## The biaxial strain in the (010) plane at which TaVO5 (Pmn2_1) reaches the wanted band gap

The question was at which biaxial strain in the (010) plane the band gap of TaVO5 (Pmn2_1) reaches 3.84 eV, to within 0.01 eV. I've tried to answer it with PBE0+D3(BJ) calculations in the unnamed plane-wave code. These calculations start from structures relaxed earlier with PBE. The set-up only allows runs at -0.8, 0, +0.8 and +1.6 %, so I can't check any intermediate values.

At 0 %, the starting point, the result was 3.95 eV. Since the result is above the target and one run says nothing about the direction, I ran a second calculation at +1.6 %, which came to 3.84 eV. That falls within the tolerance, so no further runs were needed.